### Search over strain along [001] under uniaxial stress for a chosen transverse strain of GaSb (zinc blende)

This search determined the strain along [001] under uniaxial stress at which the transverse strain of GaSb (zinc blende) equalled −0.488 % within 0.050 %, using PBE+D3 in VASP. The available settings were limited to -1.6, -0.8, +0.8 and +1.6 %, and no runs were made at other values.

A first calculation at +0.8 % yielded −0.254 %. +1.6 % was tried next and gave −0.499 %. It had been chosen because the value was too high and because a crystal that is stretched in one direction usually shrinks across it. The result lay within the tolerance around the target of −0.488 %, so no further run was made. Interpolating between the runs, exactly −0.488 % would have been reached at about +1.564 %.